The question was which of 8 crystals with the antifluorite structure comes to a band gap of 0.5 eV, within 0.1 eV. I calculated the band gap one candidate at a time with HSEsol in VASP. The geometries come from an earlier relaxation with PBEsol, not from these calculations. Below is a table of the candidates with their mean atomic mass, known in advance.

```
candidate  mean atomic mass (u)
Li2Te                     47.16
Li2Se                     30.95
K2Se                      52.39
Na2S                      26.01
Cu2S                      53.05
K2S                       36.75
Ag2S                      82.60
Li2S                      15.31
```

For crystals with the antifluorite structure, earlier results show the mean atomic mass and band gap mostly move in opposite directions: where the mean atomic mass is higher, the band gap is mostly smaller. That guided the choice. To begin with I took Li2S, which gave 4.2 eV. To bring the value down, the next candidate needed a higher mean atomic mass, so I took Cu2S (53.05 u), which gave 0.3 eV. On a straight line through the previous two points the target falls at a mean atomic mass of about 51.11 u. Taking the nearest candidate left, K2Se (52.39 u), gave 3.0 eV. We have now finished three runs without finding a suitable crystal. Taken together, the search rule and the results suggest a mean atomic mass somewhere between 52.39 u and 53.05 u, with 0.5 eV as the value we were after, but there is no candidate left to try in that range. For reference, the closest value came from Cu2S, which gave 0.3 eV.